The lattice parameter a of Sr2MgWO6 (I4/m) is to reach 5.460 Å, within 0.010 Å, by choice of the pressure. Runs use PET-MAD-S 1.6 in UPET. No settings other than 0, 5, 10 and 20 GPa are available for runs.

A first run at 0 GPa yields 5.577 Å. The current value is too high. It is known that pressure usually shortens the lattice parameters. The next setting is therefore 10 GPa, giving 5.453 Å. That is close enough to the target, so the search stops here.